Using PBE in the unnamed plane-wave code, we look for the pressure at which Ba2ZrTiO6 (Pmm2) has a change in volume per atom of -2.2 %, give or take 0.3 %. The settings we can compute are limited to 3, 6, 9 and 12 GPa.

At 9 GPa, the first run gives -5.7 %. The result is too low, and with just one run the direction is unclear. We therefore try 12 GPa, which gives -7.2 %. Following a straight line through the last two runs, the target falls at about 2.0 GPa. So the next run is at 3 GPa, the nearest available setting, giving -2.1 %. This is close enough to the target of -2.2 %, and the search ends after three runs.

The table below lists every run from this section in the order it was carried out.

<table>
<tr><th>pressure (GPa)</th><th>change in volume (%)</th></tr>
<tr><td>9</td><td>-5.7</td></tr>
<tr><td>12</td><td>-7.2</td></tr>
<tr><td>3</td><td>-2.1</td></tr>
</table>